**Selection of a crystal from bismuth-doped crystals by its change in volume per atom**

We search among 11 bismuth-doped crystals for a crystal with a change in volume per atom of 4.2 %, within 0.1 %. We calculate the change in volume per atom for one candidate at a time with PBE in the unnamed code. The table below gives the distance to the site's neighbours of every candidate from earlier calculations.

```
candidate  crystal structure                                                               defect  mean distance to neighbours (Å)
ZrRuO4                  Cmmm                                           Bi-doped, cell of 24 atoms                           2.2410
CsCaCl3                 Cmmm  Bi-doped, −1.5% biaxial strain in the (110) plane, cell of 30 atoms                           2.8847
ZnSnAs2                P-4m2                                           Bi-doped, cell of 32 atoms                           2.8584
Ge2Sb2Te5                 Cm                                           Bi-doped, cell of 36 atoms                           3.1634
SiGe6                   R-3m                                           Bi-doped, cell of 42 atoms                           2.7278
Mg2As2O7                C2/m                                           Bi-doped, cell of 33 atoms                           2.0095
NaSnP                 P6_3mc                                           Bi-doped, cell of 24 atoms                           2.6955
Cd2SeS                    Pm                                           Bi-doped, cell of 32 atoms                           2.8546
Ca2SnO4                 Pbam                                           Bi-doped, cell of 28 atoms                           2.2721
CoSi2               fluorite                                           Bi-doped, cell of 24 atoms                           2.4834
Si3GeO8                 P2/m                                           Bi-doped, cell of 48 atoms                           2.1336
```

The choice of candidates follows a trend seen in earlier results for bismuth-doped crystals. In these, a larger distance to the site's neighbours usually comes with a smaller change in volume per atom.

For Bi-doped Cd2SeS, the first candidate, the calculation gives 1.8 %. A smaller distance to the site's neighbours should raise the result, so we calculate Bi-doped Ca2SnO4, with 2.2721 Å, and find 2.4 %. Since the result is too low, the next candidate has a smaller distance to the site's neighbours. Bi-doped Mg2As2O7 (2.0095 Å) gives 4.2 %. The search ends with Bi-doped Mg2As2O7, whose value of 4.2 % matches 4.2 % within the tolerance.